**The band gap of crystals of space group Imma and a search for a set value**

The task is to find which of 12 crystals of space group Imma has a band gap of 1.955 eV, to within 0.100 eV. We work through the candidates one by one. The calculations use PBEsol in Quantum ESPRESSO 7.5.

The following table lists the mean atomic mass of the candidates, which is already known.

| candidate | mean atomic mass (u) |
|---|---|
| CdAl2O4 | 33 |
| ZnAlGaO4 | 32 |
| MgIn2O4 | 45 |
| SrHfO3 | 63 |
| SrRuSe3 | 85 |
| ZrHfSi2Se2 | 81 |
| BaHfGe2O7 | 52 |
| HfVMn | 95 |
| K2Li2SeS | 34 |
| WMo | 140 |
| SrTiO3 | 37 |
| SrZrO3 | 45 |

I used a trend from earlier results for crystals of space group Imma. In these, a higher mean atomic mass mostly comes with a smaller band gap.

First we calculate SrRuSe3. It gives 0.000 eV. The value is too low, so the next crystal needs a lower mean atomic mass. We try MgIn2O4 (45 u) and get 1.393 eV. The result is below the target. The next candidate should have a lower mean atomic mass. We choose CdAl2O4, at 33 u. It gives 2.085 eV. The last two results give a linear estimate of about 35 u for the mean atomic mass. Among those left, K2Li2SeS is nearest, at 34 u. It gives 2.853 eV. The result for K2Li2SeS moved away from the target. This goes against the rule of thumb. So mean atomic mass is not all that counts. We continue the search. Since the result is too high, we look for a higher mean atomic mass. SrTiO3 has 37 u. Its result is 1.940 eV. The value is close enough to 1.955 eV. This crystal is the answer.